## Selecting one of the crystals of space group P4/mmm that contain cobalt by its mean nearest-neighbour distance

Among 14 crystals of space group P4/mmm that contain cobalt, we look for a mean nearest-neighbour distance of 2.4058 Å. A deviation of up to 0.0090 Å is accepted. Candidates are calculated one by one with SevenNet-0, using SevenNet.

The mean atomic mass is already known for each candidate. The table lists it.

\begin{tabular}{lr}
\hline
candidate & mean atomic mass (u) \\
\hline
Nb3Co12Mo & 67.62 \\
Co6NiPt & 75.92 \\
Fe2CoPd & 69.26 \\
CoRh & 80.92 \\
TaCo6W & 89.80 \\
CoPd & 82.68 \\
NbCo2Ru & 77.96 \\
CoSiGe & 53.22 \\
TaCo2Rh & 100.43 \\
Mn2FeCo9 & 58.01 \\
FeCo7 & 58.55 \\
MnCoNi6 & 58.25 \\
Mn2FeCo & 56.16 \\
CoCuW2 & 122.54 \\
\hline
\end{tabular}

Earlier results for crystals of space group P4/mmm that contain cobalt show that a higher mean atomic mass mostly goes with a larger mean nearest-neighbour distance. This guides the choice. The first candidate is Mn2FeCo9. Its mean nearest-neighbour distance comes out at 2.4605 Å. This is too high. So the next crystal should have a lower mean atomic mass. We take CoSiGe, with mean atomic mass 53.22 u. It gives 2.3700 Å. A straight line through the last two results reaches the target at a mean atomic mass near 55.11 u. The closest candidate still left is Mn2FeCo (56.16 u), which gives 2.4118 Å. So the search ends with this crystal, close enough to 2.4058 Å.